**Biaxial strain in the (010) plane needed for a chosen volume per atom in Fe3CoB2 (Fmm2)**

We look for the biaxial strain in the (010) plane at which Fe3CoB2 (Fmm2) has a volume per atom of 8.16 Å³, within 0.02 Å³. The runs use LDA in the unnamed plane-wave code. Calculations exist for -1.6, -0.8, 0, +0.8 and +1.6 % and for no other settings.

First run: 0 %, giving 8.25 Å³. So far the result is too high. We know that stretching a crystal usually gives it more volume. This points to -0.8 %, which gives 8.17 Å³. That is close enough to 8.16 Å³. The search stops after two runs.